**The minimum direct gap of films that contain nitrogen and the search for a target value**

Among 10 films that contain nitrogen, the one with a minimum direct gap of 1.542 eV, within 0.090 eV, is sought. The minimum direct gap is calculated for one candidate at a time, with PBE in Quantum ESPRESSO.

The mean nearest-neighbour distance of each candidate is known from earlier calculations. The values are listed below.

```
candidate       crystal structure                   film  mean nearest-neighbour distance (Å)
Si3N4(0001)                     –  7 Å, N at the surface                                1.688
Sn3N4(0001)                P6_3/m                  6.9 Å                                2.016
MgTiN2(001)                  Pnma                 10.7 Å                                1.963
Li2CN2(100)                I4/mmm                  3.7 Å                                1.537
Si2GeN4(010)               P2_1/m                  7.5 Å                                1.716
Sc4AlInN6(010)               Cmmm                 13.4 Å                                2.146
Sc2AlN3(001)               I4/mmm                  6.5 Å                                2.059
AlGa2N3(11-20)               P3m1                  6.4 Å                                1.872
LaTaN2F2(110)              Cmc2_1                  3.7 Å                                2.040
ZnCdBrN(11-20)                R3m                  5.2 Å                                2.107
```

It has been found for films that contain nitrogen that, where the mean nearest-neighbour distance is larger, the minimum direct gap is mostly smaller. This guides the search. The first choice is Sn3N4(0001), with a result of 0.267 eV. This is too low. So a crystal with a smaller mean nearest-neighbour distance is taken next: Si2GeN4(010), with 1.716 Å. It gives 0.978 eV. Too low a value is found. Next comes Li2CN2(100), whose mean nearest-neighbour distance is smaller, at 1.537 Å. The result is 3.584 eV. The last two results are joined by a straight line. It meets the target near a mean nearest-neighbour distance of 1.677 Å. So Si3N4(0001) is taken, at 1.688 Å, and gives 1.876 eV. Among the untried candidates, none has a mean nearest-neighbour distance between 1.688 Å and 1.716 Å. This interval is where the wanted crystal is expected, given the results so far and the search rule. The search is therefore ended without a hit. The closest value was 1.876 eV, for Si3N4(0001).